**Matching a target effective electron mass within crystals that contain gallium**

8 crystals that contain gallium are candidates. Target effective electron mass: 0.18 mₑ, within 0.01 mₑ. Each is calculated in turn with PBE+D4 in VASP 6.6.1. Before these runs, each structure was relaxed with PBE+D3(BJ).

From earlier calculations, the candidates have the following minimum direct gaps.

| candidate | minimum direct gap (eV) |
|---|---|
| Ga4TeSe3 (P3m1) | 0.4 |
| Ga2In2Se3S (P3m1) | 0.6 |
| Ga3InSe3S (P3m1) | 0.6 |
| GaIn3Se3S (Cm) | 0.5 |
| Ga3InSe4 (P3m1) | 0.6 |
| Ga3InS4 (P3m1) | 1.3 |
| Ga2TeSe (P3m1) | 0.3 |
| Ga4TeSe2S (P3m1) | 0.3 |

The choice is guided by earlier results for crystals that contain gallium: where the minimum direct gap is larger, the effective electron mass is mostly larger.

1. Ga2In2Se3S first: 0.10 mₑ.
2. The value lies below the target, and a candidate with a larger minimum direct gap is taken: Ga3InS4 (1.3 eV), which gives 0.18 mₑ.

This is the crystal sought, found after two runs.